## Locating a target longitudinal speed of sound within crystals of space group P-3m1

The question is which of 9 crystals of space group P-3m1 has a longitudinal speed of sound equal to 4.604 km/s to within 0.100 km/s. Candidates are calculated one after another with SevenNet-l3i5, using SevenNet.

Candidates and their known mean atomic mass:

```
candidate   mean atomic mass (u)
Co2Ir                        103
SrMg2Bi2                     111
Dy2CF2                        75
SrCa2Sb2                      82
Ti3Ni2                        52
Na3TaSb2O9                    42
Cr3NiBi4                     131
Ba3HfTi2O9                    55
HfMo2N3                       69
```

The choice is guided by earlier results for crystals of space group P-3m1: in these, the longitudinal speed of sound is mostly lower where the mean atomic mass is higher.

Candidate 1: Ti3Ni2. Calculated longitudinal speed of sound: 4.971 km/s. To lower the result, Ba3HfTi2O9 is chosen, whose mean atomic mass is higher (55 u). Its value is 6.536 km/s. The result for Ba3HfTi2O9 moved away from the target, contrary to the rule of thumb. Mean atomic mass therefore does not determine the outcome alone. The search continues. To lower the result, SrCa2Sb2 is chosen, whose mean atomic mass is higher (82 u). Its value is 3.591 km/s. Linear estimate: target at mean atomic mass ≈ 73 u. Nearest remaining candidate: Dy2CF2, mean atomic mass 75 u. Result: 4.598 km/s. This crystal meets the criterion, which concludes the search.